### Tuning the mean nearest-neighbour distance of InCuO2 (R-3m) through the thickness of a film with (11-20) faces

The aim of this part of the work was to locate the thickness of a film with (11-20) faces for which the mean nearest-neighbour distance of InCuO2 (R-3m) equals 1.923 Å within a tolerance of 0.001 Å. The calculations were carried out with MACE-MPA-0 in MACE 0.3.16. Since runs are possible only at 5, 6.6, 8.3 and 9.9 Å, the answer is restricted to these values.

The search started from 9.9 Å, which gives a value of 1.929 Å. With the first run at the edge of the range giving too high a value, the search could continue in one direction only, and the run at 6.6 Å then gave 1.923 Å. This is close enough to the target of 1.923 Å to fall within the tolerance, which ended the search.